At which strain along [110] under uniaxial stress does the transverse strain of BaSrTi2O6 (Fm-3m) come to −0.23 %, within 0.02 %? The question is addressed by calculations with PBE, carried out in Quantum ESPRESSO. Because the runs were restricted to -1, -0.5, +0.5 and +1 %, intermediate settings are not considered here.

A first calculation is made at −0.5 % and gives 0.12 %.

It is known that a crystal that is stretched in one direction usually shrinks across it. With the current value too high, the search therefore continues at +1 %, where the result is −0.22 %. That value is acceptable, and the search is complete.